Among 9 films with (001) faces that contain iodine, we look for an electron affinity of 1.51 eV, with a tolerance of 0.09 eV. The electron affinity is calculated with PBE in VASP, one crystal after another. Here are the mean nearest-neighbour distances of the candidates, from calculations done before.

| candidate | crystal structure | film | mean nearest-neighbour distance (Å) |
|---|---|---|---|
| SrLaI4(001) | C2/c | 12.4 Å | 3.279 |
| Rb2KI3(001) | – | 11 Å, Rb at the surface | 3.594 |
| KI(001) | rock salt | 18.0 Å | 3.568 |
| KIO4(001) | I4_1/a | 9.7 Å | 1.978 |
| Zn2As3I(001) | C2/c | 3.9 Å | 2.574 |
| Cs2KI3(001) | – | 11 Å, Cs at the surface | 3.598 |
| KNa2I3(001) | – | 11 Å, Na at the surface | 3.328 |
| Hg2As3I(001) | C2/c | 4.2 Å | 2.605 |
| TlI(001) | rock salt | 10.7 Å | 3.478 |

For films with (001) faces that contain iodine, earlier results suggest that as the mean nearest-neighbour distance rises, the electron affinity tends to fall. That helps in choosing which candidate to try. We start with TlI(001), which gives 2.94 eV. The result is above the target. Next is Cs2KI3(001), with a larger mean nearest-neighbour distance of 3.598 Å, which gives 1.15 eV. A straight line through the last two results puts the target at a mean nearest-neighbour distance of about 3.574 Å. Of the crystals left, KI(001) comes nearest, at 3.568 Å, and gives 1.83 eV. Too high, so we pick a larger mean nearest-neighbour distance. For Rb2KI3(001), with 3.594 Å, we get 1.57 eV. The search ends with Rb2KI3(001), which gives 1.57 eV. This took four runs.